We look for the biaxial strain in the (001) plane at which Pd2Pt2Si3Ge (Pm) has a volume per atom of 15.584 Å³. A deviation of up to 0.010 Å³ is accepted. The calculations use PBE in VASP. Calculations are available only at -1, -0.5, 0, +0.5 and +1 %.

We begin with a run at -0.5 %. This gives 15.555 Å³.

The last value was too low. It is known that stretching a crystal usually gives it more volume. We therefore try +0.5 %. With this setting the result is 15.695 Å³.

The target falls between the runs at -0.5 % and +0.5 %. A run at 0 %, which lies in between, gives 15.624 Å³.

Settings -0.5 % and 0 % sit next to each other in the range. Their results bracket the target of 15.584 Å³. Yet both are outside the tolerance. We report -0.5 % as the closest, with 15.555 Å³. A linear estimate between them gives about -0.29 %.